**Share of Co replaced by Ni as a control on the lattice parameter b of Co5Cu (Cm)**

For Co5Cu (Cm), we search for the share of Co replaced by Ni that yields a lattice parameter b of 2.5122 Å within 0.0010 Å, running EAM calculations in LAMMPS. We restrict the runs to 0, 20, 60, 80 and 100 %, and no intermediate settings are computed.

A first run at 60 % returns 2.4978 Å.

The first value is too low, but the way up is not yet clear. A run at 100 % gives 2.4908 Å.

The direction of the last step is wrong. A run at 20 %, on the opposite side, gives 2.5074 Å.

A further step in the same direction, to 0 %, follows and gives 2.5122 Å.

With this result inside the tolerance, the search concludes.